ZnCu (CsCl type): which biaxial strain in the (110) plane gives a mean nearest-neighbour distance of 2.476 Å, to within 0.006 Å? Calculations with PBEsol in GPAW should answer this. Possible settings for the runs: -3.6, -2.4, -1.2 and 0 % only.

Began at 0 % and got 2.523 Å. The result is too high, and stretching a crystal usually moves its atoms apart. Moved to -1.2 % accordingly, which gives 2.493 Å.

A straight line through the last two runs reaches the target at about -1.9 %. Nearest available setting is -2.4 %, which gives 2.463 Å. The target of 2.476 Å lies between the results of the neighbouring settings -2.4 % and -1.2 %. Both fall outside tolerance, so the search stops here. -2.4 % is the nearer, at 2.463 Å. A straight line between them meets the target at roughly -1.9 %.

The runs, tabulated in the order they were performed:

| strain (%) | mean nearest-neighbour distance (Å) |
|---|---|
| 0 | 2.523 |
| -1.2 | 2.493 |
| -2.4 | 2.463 |